## Pressure as a control on the lattice parameter c of HfSiSnO6 (P2)

I now ask what pressure brings the lattice parameter c of HfSiSnO6 (P2) to 5.6875 Å, allowing a tolerance of 0.0020 Å. To find out, I carried out a series of PBEsol calculations in the unnamed plane-wave code. Calculations are available only at the following settings: 0, 1.5, 3 and 4.5 GPa.

The first run, at 0 GPa, gives 5.7100 Å. The value so far is too high. Since pressure usually shortens the lattice parameters, I move to 1.5 GPa, which gives 5.6865 Å. This lies within the tolerance of the target, so I end the search here, after two runs.